At which strain along [001] under uniaxial stress does the uniaxial stress of Ga3As2P (Cm) reach -1.18 GPa, within 0.20 GPa? PBE calculations in VASP 6.6.1 answer this. Runs can be done only at -2.4, -1.2, +1.2 and +2.4 %.

The first run, at -2.4 %, gives -2.28 GPa. The current result is too low. Because more stretching needs more tensile stress, the step goes to -1.2 %. It gives -1.15 GPa. The result is close enough to -1.18 GPa, and the search ends here. Interpolation between runs puts the exact value of -1.18 GPa at about -1.23 %.